Which of 9 crystals of space group C2/m has a band gap of 2.3 eV, within 0.1 eV? We calculated the band gap with rSCAN in VASP, one candidate at a time. Prior to these calculations, the geometries were relaxed with PBE.

For all candidates, the mean atomic mass is known in advance, as listed below.

| candidate | mean atomic mass (u) |
|---|---|
| Ge3Sn2Te5 | 109.33 |
| Hf6TaSi7 | 103.46 |
| CaHfAu8Sb4 | 162.95 |
| CdSnO3 | 55.82 |
| Ga2In2SiO8 | 40.40 |
| TaNbC2 | 74.47 |
| Ge3Sn2S5 | 61.56 |
| Al2Ga2SiO8 | 26.88 |
| TiNb3S8 | 48.59 |

Earlier results establish a tendency within crystals of space group C2/m: those with a higher mean atomic mass mostly have a smaller band gap. The candidates were chosen with this in mind.

1. The first candidate, Al2Ga2SiO8, gives a band gap of 3.8 eV.
2. Since the result is too high, Ge3Sn2S5, whose mean atomic mass is higher at 61.56 u, was calculated next, giving 0.0 eV.
3. A straight line through the two most recent results meets the target at a mean atomic mass near 40.57 u. The nearest remaining candidate, Ga2In2SiO8 with 40.40 u, gives 2.1 eV.

With the target set at 2.3 eV, the search did not yield a matching crystal. The rule applied throughout, together with the results obtained, constrains the mean atomic mass of the wanted crystal to lie between 26.88 u and 40.40 u. None of the candidates not yet examined falls in this window, and the best approximation remains Ga2In2SiO8, with 2.1 eV.